Screening crystals that contain yttrium for a target band gap

Aim: among 12 crystals that contain yttrium, find one with a band gap of 4.38 eV, within 0.20 eV. Candidates are calculated one by one with PBEsol in VASP 6.6.1. Each candidate's mean nearest-neighbour distance, taken from earlier calculations:

| candidate | structure | mean nearest-neighbour distance (Å) |
|---|---|---|
| Y6ScGaN8 | P2/m | 2.3365 |
| LaYTi2Se6 | Fm-3m | 2.6387 |
| YGa2InN4 | P2/m | 2.1597 |
| Y2Sc2InN5 | I4mm | 2.2681 |
| Y3GaC | Pm-3m | 2.6019 |
| Y4MgZnS8 | F-43m | 2.5018 |
| YMg2SbC | P4/mmm | 2.4425 |
| Y2PBr2Cl | P4/mmm | 2.7464 |
| BaY2HfO6 | R32 | 2.1106 |
| YPO4 | I4_1/amd | 1.6731 |
| YH2 | fluorite | 2.2299 |
| YSc2InN4 | P4mm | 2.2275 |

Since a larger mean nearest-neighbour distance has mostly meant a smaller band gap for crystals that contain yttrium in earlier results, the next candidate is picked by its mean nearest-neighbour distance. First up is Y2Sc2InN5, at 0.22 eV. The result is too low. Next comes YPO4, whose mean nearest-neighbour distance is smaller (1.6731 Å). It gives 5.96 eV. The result is too high. Next comes BaY2HfO6, whose mean nearest-neighbour distance is larger (2.1106 Å). It gives 2.53 eV. Outcome: none. By the search rule and the results so far, the mean nearest-neighbour distance should lie between 1.6731 Å and 2.1106 Å. No remaining candidate has a mean nearest-neighbour distance in that interval. The nearest value came from YPO4 (5.96 eV).